# Thickness of a film with (111) faces and the minimum direct gap of Na2Te (antifluorite)

Search log for Na2Te (antifluorite): which thickness of a film with (111) faces gives a minimum direct gap of 2.220 eV, with a tolerance of 0.005 eV? Each point is an LDA calculation in VASP 6.6.1. Runs can be done at 4.1, 8.2, 12.3 and 16.4 Å only.

The search starts at 8.2 Å, which gives 2.185 eV. That is too low, and one run does not show which way to move, so a second run goes at 12.3 Å. It gives 2.135 eV. Wrong direction. Switching to the other side, 4.1 Å gives 2.218 eV. That is within tolerance, so the search stops here.